Dependence of the volume per atom of NiCu4AgSn2 (Pm) on biaxial strain in the (010) plane

The aim is to find the biaxial strain in the (010) plane at which the volume per atom of NiCu4AgSn2 (Pm) reaches 14.411 Å³, within 0.020 Å³. This is determined with PBEsol calculations in VASP. Runs are available at -0.8, 0, +0.8 and +1.6 % and at no intermediate or further settings.

The first run, at 0 %, gives 14.302 Å³. It is known that stretching a crystal usually gives it more volume. With the current value too low, this points to +1.6 % as the next setting. The run gave 14.531 Å³. A linear estimate based on the last two runs gives +0.76 %. This is rounded to the nearest available setting, +0.8 %, which gives 14.414 Å³. Since this is close enough to 14.411 Å³, the search is complete.